**Finding a chosen band gap among crystals of space group R3m**

This entry searches 8 crystals of space group R3m for one with a band gap of 2.6 eV, within 0.1 eV. Each candidate is calculated in turn with r2SCAN in VASP. Each crystal structure had first been relaxed with PBE, and these calculations build on that. To guide the choice, the mean atomic mass is known for all candidates:

| candidate | mean atomic mass (u) |
|---|---|
| Hf7NbC4 | 115.9 |
| In5Sb2As3 | 104.2 |
| In4BSb5 | 107.9 |
| LiCrSeS | 42.5 |
| AlNiPtIr | 118.2 |
| MgZn3CdS5 | 49.3 |
| AlInO3 | 38.0 |
| MgCd4O5 | 55.4 |

In earlier results for crystals of space group R3m, the ones with a higher mean atomic mass mostly had a smaller band gap. This serves as a guide for the search.

The first crystal calculated is MgZn3CdS5. Its band gap is 2.1 eV. Since the result is below the target, a crystal with a lower mean atomic mass comes next. AlInO3, at 38.0 u, gives 2.6 eV. That matches 2.6 eV within the tolerance, so this crystal is the one sought, found after two runs.